We want the volume per atom of Pd4Se3S5 (R3) at 18.72 Å³, within 0.03 Å³, and need the biaxial strain in the (0001) plane that gets us there. Method: r2SCAN, program: VASP. The available settings are limited to -1.6, -0.8, 0, +0.8 and +1.6 %, and the answer must be sought among these.

At 0 % the first run comes out at 18.45 Å³. The value so far is too low. Since stretching a crystal usually gives it more volume, the next run uses +1.6 %, which gives 18.73 Å³. That is within the tolerance, so the search stops here after two runs.